Finding the strain along [001] under uniaxial stress at which Al2Ga3AsP4 (Cm) reaches a target minimum direct gap

I looked for the strain along [001] under uniaxial stress that brings the minimum direct gap of Al2Ga3AsP4 (Cm) to 2.47 eV, within 0.01 eV, using HSE06@PBE in GPAW and trying one setting after another. The geometries come from an earlier relaxation with PBEsol, not from these calculations. Runs are possible only at 0, +1, +2 and +3 %, so that is the set of settings to choose from.

The first setting was 0 %, with a result of 2.58 eV. Since the starting run sat at the extreme end of the range and its result was already too high, the search could only move the other way. I tried +2 % next and got 2.51 eV. From a linear estimate based on the last two runs, the target should lie near +3.1 %, so I went to the nearest available setting, +3 %, and got 2.45 eV. The search ended without a match. The target of 2.47 eV lies between the results for the neighbouring settings +2 % and +3 %, but neither comes within the tolerance. +3 % is the closer one, giving 2.45 eV. Interpolating linearly between the two, the target would be reached at about +2.7 %.